Suppose we need a crystal with a Debye temperature of 538.61 K, within 10.00 K, and we have 13 crystals of three elements to choose from. The Debye temperature is calculated with MACE-MPA-0 in MACE, one candidate at a time. To guide the search, we use the mean atomic mass, which is already known for every candidate and is listed in the following table.

```
candidate     structure  mean atomic mass (u)
ZnCo3C            Pm-3m                  50.8
MnCo2Pb         Heusler                  95.0
Ca4SnAs            I4mm                  59.0
ZrTaAl4            Imma                  63.4
Al2In3P5            R3m                  55.3
Si5GePb2             Cm                  78.4
Y4Bi3Sb           Pm-3m                 138.0
CoNiCu             I4mm                  60.4
MnFeSi4            I422                  37.2
Hf5Al2C3           R-3m                  98.2
NbAlN2             R-3m                  37.0
InAuSb2           P-4m2                 138.8
VCoSi      half-Heusler                  46.0
```

A helpful pattern comes from earlier results for crystals of three elements: when the mean atomic mass is higher, the Debye temperature is mostly lower. We use this to decide where to look.

To get started, we calculate ZnCo3C and obtain 512.28 K. This is too low, so we next try a crystal with a lower mean atomic mass: VCoSi, whose mean atomic mass is 46.0 u. It gives 505.49 K. The rule of thumb did not work for VCoSi, whose result lies further from the target. The mean atomic mass is evidently not the whole story, and we keep searching. Since the result is too low, the next candidate should have a lower mean atomic mass. MnFeSi4, at 37.2 u, gives 533.82 K. Since this result falls within the tolerance, we have found the crystal that matches 538.61 K, after three runs.